Target volume per atom of Hf4BC3 (Pm-3m): scan in strain along [111] under uniaxial stress

For Hf4BC3 (Pm-3m), the strain along [111] under uniaxial stress is varied until the volume per atom is within 0.01 Å³ of 13.41 Å³. All runs use BLYP in SIESTA. No runs are provided outside the set 0, +0.8, +1.6 and +2.4 %.

The search starts at 0 %, which gives 13.35 Å³. +1.6 % is chosen next. The value so far is too low, and stretching a crystal usually gives it more volume. The run with +1.6 % gives 13.48 Å³. Fitting a straight line to the last two results puts the target near +0.74 %. The run at +0.8 %, the closest available setting, gives 13.41 Å³. That lies within the tolerance, so no further runs are made.